Selection from crystals with the rock-salt structure by Debye temperature

Calculations with LDA in Quantum ESPRESSO were used to find, among 15 crystals with the rock-salt structure, one whose Debye temperature is 266.5 K, within 30.0 K. One candidate was calculated at a time.

From earlier calculations, the following values of mean nearest-neighbour distance are available for the candidates:

| candidate | mean nearest-neighbour distance (Å) |
|---|---|
| InN | 2.3001 |
| SrO | 2.5328 |
| PbS | 2.9200 |
| SnTe | 3.1179 |
| KF | 2.5780 |
| ScN | 2.2142 |
| BaSe | 3.2464 |
| TiN | 2.0865 |
| LiI | 2.9022 |
| LiBr | 2.6547 |
| BaS | 3.1427 |
| BaTe | 3.4371 |
| HfC | 2.2885 |
| CuBr | 2.5921 |
| TiAs | 2.5407 |

Earlier results for crystals with the rock-salt structure show that those with a larger mean nearest-neighbour distance mostly have a lower Debye temperature, and this was used to guide the choice of candidates.

1. For BaSe, the first candidate, the Debye temperature came out as 219.5 K.
2. To bring the result up, BaS was taken next, as its mean nearest-neighbour distance of 3.1427 Å is smaller. It gave 260.1 K.

With this value the target of 266.5 K is reached within the tolerance, and this crystal was taken as the answer after two runs.